For HfNbNi2 (P4/mmm), the pressure that gives a density of 11.17 g/cm³, within 0.03 g/cm³, is sought here with PBEsol in VASP. Calculations can be carried out only at the following settings: 0, 3, 6 and 9 GPa.

A first run at 9 GPa yields 11.49 g/cm³. So far the result is too high, and pressure raises the density. This points to 6 GPa as the next setting, which yields 11.33 g/cm³. Drawing a straight line through the last two results points to about 3.0 GPa. At 3 GPa, the nearest setting available, the result is 11.17 g/cm³. This meets the target of 11.17 g/cm³ within the tolerance, and no further runs are needed after three runs.

For reference, the complete set of runs is collected here in the order they were made.

| pressure (GPa) | density (g/cm³) |
|---|---|
| 9 | 11.49 |
| 6 | 11.33 |
| 3 | 11.17 |